## Search over pressure for a chosen volume per atom of TiAl2CoNi2 (Amm2)

Calculations with PBEsol in VASP are used to find the pressure at which TiAl2CoNi2 (Amm2) has a volume per atom of 11.98 Å³, within 0.04 Å³. Calculations can be performed at 0, 4, 8 and 12 GPa only.

At 0 GPa, the first run yields 12.23 Å³. The result is too high, and because pressure lowers the volume per atom, the search moves to 4 GPa. This run gives 11.96 Å³. The target of 11.98 Å³ is met within the tolerance after two runs. An interpolation between the runs puts the exact target of 11.98 Å³ near 3.70 GPa.